For WSe2 (P6_3/mmc), find the share of Se replaced by Te at which the lattice parameter a comes to 3.350 Å within 0.010 Å. Each run is a calculation with rVV10 in the unnamed plane-wave code. Results can be obtained for 0, 12.5, 62.5, 75 and 100 %, and for no other settings.

The first run, at 100 %, gives 3.597 Å. At the outermost setting the value was already too high. The remaining settings therefore all lie on one side, and 62.5 % comes next, giving 3.499 Å. A straight line through the last two runs reaches the target at about 5 %. The nearest available setting is 0 %, which gives 3.352 Å. The search therefore ends here, after three runs, with a result close enough to 3.350 Å.